This brief searches 12 films that contain strontium for a surface energy of 0.88 J/m² within 0.03 J/m². Candidates are calculated one by one with PBEsol in VASP. The mean nearest-neighbour distance of each candidate, from earlier calculations, is listed below.

\begin{tabular}{lrrr}
\hline
candidate & crystal structure & film & mean nearest-neighbour distance (Å) \\
\hline
Sr4MgZnN4(100) & Cmmm & 10.8 Å & 2.15 \\
SrLi4P2(10-10) & R-3m & 3.7 Å & 2.43 \\
BaSrHfTiO6(100) & I-4 & 8.5 Å & 2.05 \\
KSr2AsI2(11-20) & P-6m2 & 4.5 Å & 3.14 \\
BaSrO2(110) & P4/mmm & 8.0 Å & 2.57 \\
SrCO3(001) & Pnma & 4.2 Å & 1.53 \\
SrCaSi(010) & Pnma & 4.9 Å & 2.93 \\
SrGaCu2(11-20) & R-3m & 8.5 Å & 2.57 \\
SrBi2O6(11-20) & P-31m & 11.2 Å & 2.12 \\
SrCd2Sb2(11-20) & P-3m1 & 7.1 Å & 2.92 \\
SrLaPd4As4(010) & C2/m & 8.6 Å & 2.60 \\
K5Sr2Bi3(100) & I4/mmm & 5.7 Å & 3.45 \\
\hline
\end{tabular}

In films that contain strontium, as earlier results show, a lower surface energy mostly accompanies a larger mean nearest-neighbour distance. The search uses this as a guide. The first candidate is SrCd2Sb2(11-20), with a surface energy of 0.56 J/m². That is too low. The next candidate has a smaller mean nearest-neighbour distance: SrLi4P2(10-10) (2.43 Å), which gives 0.88 J/m². The search ends with this crystal, which meets the target after two runs.